Finding the biaxial strain in the (001) plane that gives FeNi (P4/mmm) a chosen in-plane stress

Our task is to find the biaxial strain in the (001) plane at which FeNi (P4/mmm) has an in-plane stress of -2.26 GPa, within 0.20 GPa. Calculations with EAM, run in LAMMPS 22 Jul 2025, will answer it. Only the settings -1.5, -0.75, +0.75 and +1.5 % are open to calculation, and no values in between can be tried.

The first run, at +1.5 %, gives 1.29 GPa. So far the value is too high. Physics gives a clear hint here: more stretching needs more tensile stress. Following that hint, we move to -0.75 % and obtain -0.99 GPa. A straight line through the last two runs reaches the target at about -2.00 %. The nearest setting available is -1.5 %, which gives -2.13 GPa. The search is finished, since this value is close enough to -2.26 GPa. It took three runs.